Here the task was to find, among 12 crystals of space group R3m, a crystal with a volume per atom of 39.6 Å³ (tolerance 1.0 Å³). We worked through them one by one with PBEsol calculations in VASP 6.6.1. The mean atomic mass of every candidate was already known and was listed as follows.

| candidate | mean atomic mass (u) |
|---|---|
| AlIn3Sb3N | 93.84 |
| CdPbTe2 | 143.70 |
| Cs2SeI3Br3 | 107.24 |
| LuScPCl | 71.59 |
| B5P2N3 | 15.80 |
| Mg2Zn3Se4S | 59.27 |
| ZrSi4Ge2C3 | 38.49 |
| LiMg2Co3O8 | 25.74 |
| Al4As2PN | 37.84 |
| AlAuTe2 | 119.79 |
| Ga4AsN3 | 49.48 |
| In7Sb2As5 | 101.56 |

Earlier results for crystals of space group R3m showed that those with a higher mean atomic mass mostly had a larger volume per atom. We used that to guide the choice.

The search began with Ga4AsN3, at 13.7 Å³. The value was too low. Next came CdPbTe2, a crystal with a higher mean atomic mass (143.70 u), and it gave 39.6 Å³. This was the crystal we wanted, so we stopped there.